This search looks for the pressure at which the lattice parameter a of Cs2CdSeSO6 (R3m) equals 5.687 Å, with a tolerance of 0.005 Å. The calculations are done with PBEsol in GPAW 26.7.0. Only the settings 0, 1.5, 3 and 4.5 GPa can be computed.

At 0 GPa, the starting point, the result is 5.725 Å. The current result is too high, and pressure usually shortens the lattice parameters. This points to 3 GPa as the next setting. The run there gives 5.657 Å.

A linear estimate from the last two results puts the target near 1.7 GPa. The closest setting available, 1.5 GPa, gives 5.689 Å. The search ends here, after three runs. The result is within the tolerance.